## Selection from crystals of space group I-4m2 by mean nearest-neighbour distance

Among 15 crystals of space group I-4m2, one with a mean nearest-neighbour distance of 2.4213 Å, within 0.0400 Å, was sought. Each candidate was calculated in turn with MACE-MPA-0 in MACE.

Each candidate's mean atomic mass, known beforehand, is given in the table below.

```json
[
  {"candidate": "Al2InSb3", "mean atomic mass (u)": 89.01},
  {"candidate": "ZrHfO4", "mean atomic mass (u)": 55.62},
  {"candidate": "ZrHfS4", "mean atomic mass (u)": 66.33},
  {"candidate": "LaMnFeGe2", "mean atomic mass (u)": 78.99},
  {"candidate": "BaCuRuAs2", "mean atomic mass (u)": 90.36},
  {"candidate": "In3SbAs2", "mean atomic mass (u)": 102.68},
  {"candidate": "Li2LaNdO4", "mean atomic mass (u)": 45.13},
  {"candidate": "MgGaIn2", "mean atomic mass (u)": 80.92},
  {"candidate": "Al3Ga4SbAs6", "mean atomic mass (u)": 66.51},
  {"candidate": "Ga2InP3", "mean atomic mass (u)": 57.86},
  {"candidate": "ZrHfSe4", "mean atomic mass (u)": 97.60},
  {"candidate": "LaTaSiGeO8", "mean atomic mass (u)": 45.71},
  {"candidate": "AlGa2As3", "mean atomic mass (u)": 65.20},
  {"candidate": "Hf2SiGeO8", "mean atomic mass (u)": 48.81},
  {"candidate": "NbCoNiSi2", "mean atomic mass (u)": 53.34}
]
```

The choice was guided by earlier results for crystals of space group I-4m2, in which a higher mean atomic mass mostly went with a larger mean nearest-neighbour distance.

1. For NbCoNiSi2, the first candidate, the mean nearest-neighbour distance came out as 2.3349 Å.
2. The value was below the target. A higher mean atomic mass was needed, and Ga2InP3, at 57.86 u, gave 2.4312 Å.

This was the crystal that was sought, and the search stopped after two runs.